The goal is a shear modulus of 70 GPa, to within 3 GPa, among 11 crystals of space group Cm that contain molybdenum. Candidates are calculated one after another with PET-MAD-S 1.6 in UPET.

For every candidate, the formation energy is already available from previous calculations and is listed below.

| candidate | formation energy (eV/atom) |
|---|---|
| W3MoSi7Ge | −0.29 |
| ScHfVW2Mo | −0.07 |
| HfW2MoSi5 | −0.22 |
| Ti2VMoN4 | −1.39 |
| W4MoN5 | −0.24 |
| W2MoSi3Ge3 | −0.13 |
| W2MoSi5Ge | −0.28 |
| Ta4NbMoC6 | −0.60 |
| W2MoN3 | −0.28 |
| TaW2Mo2 | −0.08 |
| Zr2W3MoN6 | −0.76 |

Guide for the choice: in earlier results for crystals of space group Cm that contain molybdenum, the shear modulus was mostly lower where the formation energy was higher.

The first candidate is W2MoSi5Ge, with a shear modulus of 165 GPa.

Since that is too high, TaW2Mo2, with a higher formation energy of −0.08 eV/atom, is next. Result: 100 GPa.

Too high, so next comes a crystal with a higher formation energy: ScHfVW2Mo, at −0.07 eV/atom. It gives 71 GPa.

This crystal is the one sought, and the search ends here.